Calculations with PBE in CP2K determine at which share of S replaced by Te the lattice parameter b of W2MoSe3S3 (single layer) reaches 17.9357 Å, to within 0.0500 Å. The accessible settings are limited to 0, 33.3, 66.7 and 100 %.

Starting at 0 %, the value is 16.9000 Å. Starting from an end of the range gave a value that was too low. All remaining settings lie on one side, and 33.3 % is next. The result is 17.1920 Å. That moved toward the target but fell short, so the search continues to 100 %, which gives 17.9228 Å. The result lies close enough to 17.9357 Å, within the tolerance, and the search is complete.